Among 15 films with (11-20) faces, I search for an ionisation energy of 7.0 eV within 0.1 eV, using PW91 in GPAW for one candidate after another. All structures come from an earlier relaxation with PBEsol.

I list below the band gap of each candidate, as known from earlier calculations.

| candidate | crystal structure | film | band gap (eV) |
|---|---|---|---|
| LiTaO3(11-20) | R3c | 7.7 Å | 2.96 |
| In3AsP2(11-20) | P3m1 | 10.5 Å | 0.97 |
| Al2GaAsP2(11-20) | P3m1 | 3.9 Å | 2.00 |
| GaInBP3(11-20) | P3m1 | 7.5 Å | 0.96 |
| Zn2Si2Sb2AsP(11-20) | – | 8 Å, P at the surface | 0.39 |
| SrCaF4(11-20) | R-3m | 7.9 Å | 5.57 |
| BaCaF4(11-20) | R-3m | 4.1 Å | 5.72 |
| Sc5Al3In2N10(11-20) | – | 8 Å, In at the surface | 0.28 |
| ZnCdSe2(11-20) | P3m1 | 8.3 Å | 1.79 |
| ScGaN2(11-20) | P3m1 | 5.0 Å | 1.56 |
| Al2SbP(11-20) | R3m | 8.2 Å | 0.93 |
| MgTiNi2Bi2(11-20) | R3m | 4.3 Å | 0.29 |
| ZnHgSeS(11-20) | P3m1 | 4.0 Å | 2.29 |
| GaAlAs2(11-20) | R3m | 6.0 Å | 0.27 |
| Al2AsP(11-20) | R3m | 13.8 Å | 0.92 |

I chose candidates with this in mind: among films with (11-20) faces, earlier results show that the ionisation energy is mostly higher where the band gap is larger. Starting with ZnHgSeS(11-20), I obtain an ionisation energy of 5.9 eV. Since the value is below the target, I choose LiTaO3(11-20), whose band gap is larger at 2.96 eV. Its result is 7.1 eV. This is the crystal I was looking for.